Let's find, for HgSe (P3_121), the biaxial strain in the (10-10) plane at which the band gap is 0.57 eV, allowing 0.01 eV either way. The calculations are done with LDA in Quantum ESPRESSO 7.5. These calculations start from structures relaxed earlier with another method, namely PBEsol. Here the choice is fixed in advance: a run is possible at 0, +1.5, +3 and +4.5 % and at no other setting.

Starting with 0 %, the result is 0.52 eV. Because the first run used an extreme setting and undershot, every remaining candidate lies on the same side. Next up is +1.5 %, and it comes out at 0.54 eV.

We moved toward the target but fell short. Continuing in the same direction to +3 % gives 0.57 eV. Here the result is inside the tolerance, and the search is done after three runs.